## A target lattice parameter c among crystals of space group P422

This section describes a search over 14 crystals of space group P422. The target is a lattice parameter c of 5.16 Å, with a tolerance of 0.06 Å, and each lattice parameter c is computed with MACE-MPA-0 in MACE, one candidate at a time. The table below lists the mean atomic mass of each candidate, which is already known.

```
candidate	mean atomic mass (u)
TaNbSe8	91
HfWTe8	138
Mn2ZnIn8Cu	96
Mn2In8CuAu	107
Ta8B3C	124
ZrHfGe2O8	45
ZrHfTi2Se8	83
HfTi2VO8	38
Mn2In8NiCu	96
ZrHfNb2O8	49
TaNbS8	53
Al8Co2NiPt	49
HfTi2GeO8	40
HfNbGe2O8	45
```

For crystals of space group P422, earlier calculations show that the lattice parameter c is mostly larger where the mean atomic mass is higher. We made use of this trend when choosing candidates.

We start with Mn2In8NiCu, which gives 5.61 Å. Since the value is too high, the next choice is ZrHfTi2Se8, with a lower mean atomic mass of 83 u. Its result is 6.31 Å. ZrHfTi2Se8 did not behave as the rule of thumb predicts, so the mean atomic mass is not all that counts. The search continues from here. Since the value is too high, the next choice is HfTi2VO8, with a lower mean atomic mass of 38 u. Its result is 4.87 Å. The last result falls short, so we go to ZrHfNb2O8, where the mean atomic mass is higher (49 u). The calculation gives 5.10 Å. This is within the tolerance of the target value, so this crystal is the one we wanted and no further candidates need to be checked.